# On the pressure at which BAs (zinc blende) attains a prescribed volume per atom

For BAs (zinc blende), the aim is a volume per atom of 13.89 Å³, within 0.04 Å³, and the quantity to be varied is the pressure. The calculations were carried out at the r2SCAN level in the unnamed code. Calculations are, however, available only at -2, -1, 0, 0.9, 2.1, 4.5, 9, 15, 22.5 and 30 GPa, so the answer must be drawn from these settings alone.

We begin at 0 GPa, which gives 13.69 Å³. Because pressure lowers the volume per atom, a value that is too low indicates which side of the range to explore. The next run, at -1 GPa, yields 13.78 Å³. Drawing a straight line through the two most recent results, one expects the target at roughly -2.22 GPa. At -2 GPa, the nearest available setting, the value is 13.89 Å³. The result lies within the tolerance, so no further runs are needed.